We calculate the band gap of 12 crystals of space group Pnnm one by one with PBEsol in FLEUR MaX-R8.1 until one reaches 6.81 eV within 0.06 eV. A relaxation with r2SCAN provides the crystal structures for these calculations. We already know the mean atomic mass of all candidates, as the following table shows.

```
candidate,mean atomic mass (u)
Rh2B,72
AlSe,53
NiAs2,70
Ag2B,76
FeTe2,104
InSe,97
NiSb2,101
CaF2,26
FeSe2,71
GaSe,74
OsS2,85
FeS2,40
```

Among crystals of space group Pnnm, a higher mean atomic mass mostly goes with a smaller band gap, according to earlier results. The search uses this to pick candidates.

First we calculate FeTe2 and obtain 0.00 eV.

We are below the target and move to a lower mean atomic mass: FeS2, at 40 u, yields 0.78 eV.

The last value lies below the target, so the next candidate needs a lower mean atomic mass. We choose CaF2 (26 u), which gives 6.78 eV.

This is the crystal in question, and the search ends after three runs.